The question is at which share of Te replaced by Sb the density of states near the Fermi level of ReMo3Te8 (Pmm2) reaches 0.271 states/eV per atom, within 0.010 states/eV per atom. I answer it with PBE calculations in CP2K. I relaxed the crystal structures beforehand with r2SCAN+rVV10, a different method from the one behind these values. Keep in mind that the setup allows 0, 3.12, 6.25 and 12.5 % and nothing else.

The first result, at 6.25 %, is 0.420 states/eV per atom. The value lies above the target. To find the direction, I add a run at 12.5 %, which gives 0.497 states/eV per atom. That step takes me further from the target. I go the other way to 0 % and get 0.236 states/eV per atom. Drawing a straight line through the last two results, I expect the target near 1.7 %. I run the nearest available setting, 3.12 %, and get 0.300 states/eV per atom. Although 0.271 states/eV per atom falls between the results for the neighbouring settings 0 % and 3.12 %, neither of them comes within the tolerance, so the search ends without a match. Of the two, 3.12 % comes closest with 0.300 states/eV per atom, and interpolating linearly between them puts the target near 1.7 %.

Here are all of those runs in one table, in the order I made them.

\begin{tabular}{lr}
\hline
share replaced (\%) & DOS within 0.4 eV of the Fermi level (states/eV per atom) \\
\hline
6.25 & 0.420 \\
12.5 & 0.497 \\
0 & 0.236 \\
3.12 & 0.300 \\
\hline
\end{tabular}